I searched for the pressure at which the lattice parameter c of InCu3Ag2Sn2 (Pm) is 6.3644 Å, give or take 0.0070 Å, using r2SCAN in GPAW. Keep in mind that the calculations can only be done at 0, 1.5, 3 and 4.5 GPa.

The first run, at 0 GPa, gave 6.4643 Å. With the current value too high, and given that pressure usually shortens the lattice parameters, the sensible next step was 1.5 GPa. It produced 6.4148 Å. From a linear estimate through the last two runs, the target should be at about 3.0 GPa. At 3 GPa, the nearest available setting, the result was 6.3685 Å. With that, the target of 6.3644 Å is met within the tolerance, and the search is done.